This search looked for a crystal among 11 crystals of space group R-3m whose elastic constant C11 came to 276.2 GPa within 10.0 GPa, calculating each candidate in turn with PET-OMat-S in UPET.

The mean nearest-neighbour distance of each candidate was known from earlier calculations and is listed in the table below.

| candidate | mean nearest-neighbour distance (Å) |
|---|---|
| ScTaC2 | 2.253 |
| Ag4Pt | 2.873 |
| Sc4AlN5 | 2.208 |
| In2TeS | 2.956 |
| Co3Ru2Si10 | 2.349 |
| Mg3ZnSe4 | 2.732 |
| AlNi2Cu4Pt | 2.484 |
| SnPbSe2 | 3.052 |
| Y4MgScRh2 | 3.078 |
| Ni3Cu3Sn2 | 2.582 |
| Cu5Pt2 | 2.589 |

Since earlier results for crystals of space group R-3m had mostly paired a larger mean nearest-neighbour distance with a lower elastic constant C11, this relation was used to pick the next candidate.

Calculation began with Ni3Cu3Sn2, whose elastic constant C11 came out at 218.6 GPa. The value lay below the target. AlNi2Cu4Pt, with a smaller mean nearest-neighbour distance of 2.484 Å, was calculated next and gave 272.6 GPa. This crystal was the one sought, and no further candidates were examined.